Which of 16 crystals that contain indium has a Debye temperature of 180.02 K, within 8.00 K? The Debye temperature is calculated with PET-OMat-S in UPET 0.3.1, one candidate at a time.

For each candidate, the table lists the mean nearest-neighbour distance obtained in earlier calculations.

```
candidate    structure  mean nearest-neighbour distance (Å)
Ga3InAsN3           Cm                                2.074
SrLiAlIn2P4      P-42m                                2.536
GaIn2AuSb4         R3m                                2.742
GaIn5As3P3        P31m                                2.546
AlIn2As2P         Imm2                                2.503
Al3InSb3As          Cm                                2.624
In2CoAuSn6          C2                                2.718
AlIn3SbN3           Pm                                2.058
Ga2In2As3P        Pmm2                                2.521
Ga2InSbAs2       I-4m2                                2.583
In2S3             R-3c                                2.594
Ga2InP3          I-4m2                                2.426
AlInCo4B4         Cmmm                                2.027
V2Zn5In           C222                                2.733
In4SbP2N          Pmm2                                2.429
In2AsP           P-4m2                                2.615
```

For crystals that contain indium, earlier results suggest that a larger mean nearest-neighbour distance usually comes with a lower Debye temperature, so the choice follows that trend.

1. We start with Ga2InSbAs2, which gives 256.26 K.
2. Since the value exceeds the target, we turn to a crystal with a larger mean nearest-neighbour distance, GaIn2AuSb4 (2.742 Å). Its result is 143.37 K.
3. Linear estimate from the last two results: the target should lie at a mean nearest-neighbour distance near 2.690 Å. The closest remaining candidate is In2CoAuSn6, with 2.718 Å. Its result is 183.15 K.

This matches the target of 180.02 K within the tolerance. The crystal sought has been found.